**Search for a target density among crystals that contain sodium**

Calculations with PET-MAD-S 1.6 in UPET determine the density of 14 crystals that contain sodium, one at a time, until one comes to 4.704 g/cm³, within 0.200 g/cm³. The table lists the known mean atomic mass of every candidate.

| candidate | mean atomic mass (u) |
|---|---|
| Na3ScI4F2 (I4/mmm) | 66 |
| NaH (rock salt) | 12 |
| NaSiPb (P6_3/mmc) | 86 |
| NaAgBrF (R3m) | 57 |
| NaYTeSe (R3m) | 80 |
| Na3SiH7 (P4/mbm) | 9 |
| NaSnP (P6_3mc) | 58 |
| NaAg3I4 (P-43m) | 107 |
| Na5Li (P-3m1) | 20 |
| Na3Ag5Se4 (P-43m) | 77 |
| NaLi3Ga4S8 (P-4) | 36 |
| Na2Te (antifluorite) | 58 |
| Cs2NaLaCl6 (Fm-3m) | 64 |
| NaY2ScS4 (C2/m) | 47 |

For crystals that contain sodium, earlier results link the mean atomic mass to the density: where the mean atomic mass is higher, the density is mostly higher. The choice of candidates follows this.

For NaY2ScS4, the first candidate, the density comes out as 3.792 g/cm³. The target lies above this value, so Na3ScI4F2, at a higher mean atomic mass of 66 u, is calculated next: 2.520 g/cm³. Na3ScI4F2 goes against the rule of thumb and moves away from the target. Other factors than the mean atomic mass play a part, and the search goes on. Since the value is below the target, NaSiPb is chosen for its higher mean atomic mass of 86 u. Its result is 6.004 g/cm³. A linear estimate from the last two results gives a mean atomic mass of about 79 u. Of the remaining candidates, NaYTeSe (80 u) is closest. It yields 4.649 g/cm³. This crystal satisfies the target, and no further candidates are needed.